# Screening crystals of three elements for a target band gap

We search 13 crystals of three elements for one with a band gap of 2.67 eV (to within 0.20 eV), calculating candidates one by one with HSE12 in VASP 6.6.1. Before the calculations, the structures were relaxed using r2SCAN. We list the known mean atomic mass for each candidate here.

```
candidate         structure  mean atomic mass (u)
Ta2MoO8                Cmm2                  53.3
KNbSe3     cubic perovskite                  73.8
V2MoO8                 Cmm2                  29.6
MgBi2O6             P-42_1m                  59.8
KMgSb                P4/nmm                  61.7
Al7Ni5Pt2              P2/m                  62.3
Bi3As5Te6                Pm                 126.2
LuTa3O9                Pnma                  66.3
Ca3PbF8               Pm-3m                  40.0
SrPt2O6               P-31m                  63.8
RbMgSb               P4/nmm                  77.2
Nb2MoO8                Cmm2                  37.3
SrMgC4                 Cmmm                  26.7
```

In earlier results for crystals of three elements, candidates with a higher mean atomic mass were mostly those with a smaller band gap. This informs which one we try next.

We start with Nb2MoO8, which gives 2.91 eV. To bring the value down, the search moves to a higher mean atomic mass and takes Ta2MoO8 (53.3 u), which gives 2.84 eV. With this result the crystal meets the target of 2.67 eV, and we stop after two runs.